Tuning the Young's modulus of Ag (fcc) by share of Ag replaced by Pd

We searched for the share of Ag replaced by Pd that brought the Young's modulus of Ag (fcc) to 117.44 GPa, to within 3.00 GPa, using EAM calculations in LAMMPS. Only a fixed set of settings was available for the simulations: 0, 25, 50, 75 and 100 %.

Starting at 50 %, the calculation returned 109.46 GPa. Since the result fell short and a single run said nothing about the direction, 100 % was tried next. It gave 136.59 GPa.

A linear estimate from the last two runs put the target near 65 %, so the run was made at 75 %, the closest setting available. It gave 118.95 GPa. With that, the target of 117.44 GPa was met, and the search stopped.